Which of these 13 crystals of three elements has a density of 15.00 g/cm³, to within 0.40 g/cm³? We find out by calculating candidates one after another with PBEsol in the unnamed plane-wave code.

Here is the known mean atomic mass for every candidate.

```json
[
  {"candidate": "AlNiCu2", "structure": "F-43m", "mean atomic mass (u)": 53.19},
  {"candidate": "V3CN2", "structure": "Immm", "mean atomic mass (u)": 32.14},
  {"candidate": "Sr2MnO4", "structure": "I4/mmm", "mean atomic mass (u)": 42.02},
  {"candidate": "SrSnO3", "structure": "Imma", "mean atomic mass (u)": 50.87},
  {"candidate": "MgZnO2", "structure": "Pmc2_1", "mean atomic mass (u)": 30.42},
  {"candidate": "FeSbI", "structure": "Pmn2_1", "mean atomic mass (u)": 101.50},
  {"candidate": "Sc2GeO5", "structure": "C2/c", "mean atomic mass (u)": 30.32},
  {"candidate": "ZrTaV4", "structure": "Cm", "mean atomic mass (u)": 79.32},
  {"candidate": "Mg3ZnO4", "structure": "R-3m", "mean atomic mass (u)": 25.29},
  {"candidate": "Ir2SiGe", "structure": "Heusler", "mean atomic mass (u)": 121.29},
  {"candidate": "ZrCo6Si6", "structure": "P6/mmm", "mean atomic mass (u)": 47.18},
  {"candidate": "Ir4SiGe3", "structure": "R3", "mean atomic mass (u)": 126.86},
  {"candidate": "AlMoO4", "structure": "Cmmm", "mean atomic mass (u)": 31.15}
]
```

Earlier results for crystals of three elements show that a higher mean atomic mass mostly goes with a higher density. We use that to guide the choice.

The first candidate is Sr2MnO4, and its density comes out at 5.60 g/cm³. Below target, so on to Ir4SiGe3, where the mean atomic mass is higher (126.86 u). It gives 14.95 g/cm³. The search is done, since this crystal is the match. Total: two runs.